Which of 9 crystals that contain scandium has a minimum direct gap of 4.7 eV, within 0.1 eV? The minimum direct gap is calculated with r2SCAN in the unnamed plane-wave code, one candidate at a time.

For each candidate, the mean nearest-neighbour distance is already known from previous calculations:

| candidate | mean nearest-neighbour distance (Å) |
|---|---|
| Sc3GaN4 (I4/mmm) | 2.1980 |
| Sc3AlGa2N6 (Cm) | 1.9711 |
| ScGaO3 (R3c) | 1.9568 |
| Sc2O3 (R-3c) | 2.0648 |
| ScGeSe2I (I-4m2) | 2.6930 |
| LaScO3 (P3m1) | 2.1893 |
| Sc4InN5 (C2/m) | 2.2254 |
| LaSc2S4I (P4/mmm) | 2.6106 |
| Sc3GaInN5 (Imm2) | 2.1943 |

Earlier data on crystals that contain scandium show a tendency that helps here. Those with a larger mean nearest-neighbour distance mostly have a smaller minimum direct gap, and the next candidate is chosen accordingly. First calculated is Sc3AlGa2N6, and the result is 2.6 eV. Since the result lies below the target, we turn to a crystal with a smaller mean nearest-neighbour distance. This is ScGaO3, at 1.9568 Å, and it gives 4.7 eV. This crystal is the one that was looked for, so the search ends here.